# Finding the strain along [010] under uniaxial stress that gives TiSi2 (Fddd) a target uniaxial stress

Here I determine, with PET-MAD-S 1.6 calculations in UPET, the strain along [010] under uniaxial stress at which TiSi2 (Fddd) has a uniaxial stress of 2.820 GPa within 0.600 GPa. I could only run the calculations at -2.4, -1.2, +1.2 and +2.4 %.

I start at +2.4 %, which gives 5.623 GPa.
The value so far is too high. Since more stretching needs more tensile stress, I moved to -1.2 %, which gave -3.319 GPa.
The last two runs, joined by a straight line, point to about +1.3 %. I take +1.2 % as the nearest setting and obtain 3.000 GPa.
It meets the target of 2.820 GPa within the tolerance, so I made no further runs.